Calculations with optB88-vdW in CP2K 2026.2 are used to search 8 films with (100) faces. The target is a minimum direct gap of 2.23 eV, with a tolerance of 0.09 eV. One candidate is calculated at a time.

For each candidate, the mean nearest-neighbour distance has already been calculated. We collect these values here.

| candidate | crystal structure | film | mean nearest-neighbour distance (Å) |
|---|---|---|---|
| ZrO2(100) | P4_2/nmc | 5.4 Å | 2.079 |
| NaBF4(100) | Cmcm | 3.4 Å | 1.564 |
| HfNF(100) | Pmn2_1 | 5.0 Å | 1.986 |
| HfSnO4(100) | Cmmm | 13.5 Å | 2.034 |
| TiO2(100) | I4_1/amd | 7.6 Å | 1.866 |
| RbAuI3(100) | C2/m | 11.7 Å | 2.904 |
| Sc2GeTe2Se2(100) | Imm2 | 8.5 Å | 2.687 |
| SrS3(100) | Aea2 | 6.7 Å | 2.329 |

For films with (100) faces, earlier results indicate that the mean nearest-neighbour distance and the minimum direct gap tend to move in opposite directions. This informs which candidate to try.

First, SrS3(100) is calculated. Its minimum direct gap is 0.96 eV.

The value is too low. A smaller mean nearest-neighbour distance is called for, so HfSnO4(100) comes next (2.034 Å). The result is 1.31 eV.

The result lies below the target. We therefore turn to a crystal with a smaller mean nearest-neighbour distance: TiO2(100), at 1.866 Å. Its value is 2.76 eV.

A straight line through the last two results puts the target at a mean nearest-neighbour distance of about 1.927 Å. Of the remaining candidates, HfNF(100) comes nearest, at 1.986 Å. It gives 2.21 eV.

This is the crystal we were looking for.